The aim was to find, among 15 films that contain selenium, one whose ionisation energy is 6.153 eV to within 0.070 eV, calculating candidates one after another with PBEsol in VASP 6.6.1.

From earlier calculations, the candidates have the following values of mean nearest-neighbour distance.

| candidate | crystal structure | film | mean nearest-neighbour distance (Å) |
|---|---|---|---|
| MgZn3SeS3(010) | Cm | 7.8 Å | 2.30 |
| CdHg2Se3(11-20) | P3m1 | 8.7 Å | 2.59 |
| CsRbSe(100) | P4/nmm | 11.5 Å | 3.43 |
| BaSeO3(010) | P2_1/m | 11.3 Å | 1.90 |
| TaSeN(001) | P2_1/c | 11.2 Å | 2.17 |
| Pb5Te4Se(11-20) | R-3m | 9.0 Å | 2.99 |
| Cd5HgTe3Se3(010) | Cm | 20.0 Å | 2.66 |
| LiInSe2(110) | I-42d | 4.2 Å | 2.57 |
| La2SeO2(11-20) | P-3m1 | 4.0 Å | 2.36 |
| ZnCdSe2(11-20) | R3m | 8.3 Å | 2.46 |
| Zn5Se2S3(110) | – | 10 Å, Se at the surface | 2.30 |
| Bi2Se2O(100) | P4/nmm | 6.1 Å | 2.56 |
| Sn4Pb2Te3Se3(110) | P2/m | 3.8 Å | 2.76 |
| MgCdSeS(11-20) | – | 8 Å, Se at the surface | 2.46 |
| ZnHgSeS(11-20) | P3m1 | 6.0 Å | 2.38 |

The choice is guided by earlier results for films that contain selenium, in which a larger mean nearest-neighbour distance mostly came with a lower ionisation energy.

We started with CsRbSe(100), which gives 3.226 eV. As this falls short of the target, we moved to TaSeN(001), a crystal with a smaller mean nearest-neighbour distance (2.17 Å), which gives 5.613 eV. Since the result is too low, we chose BaSeO3(010), whose mean nearest-neighbour distance is smaller at 1.90 Å, and obtained 6.138 eV. The result falls within the tolerance, so this is the crystal the search was looking for.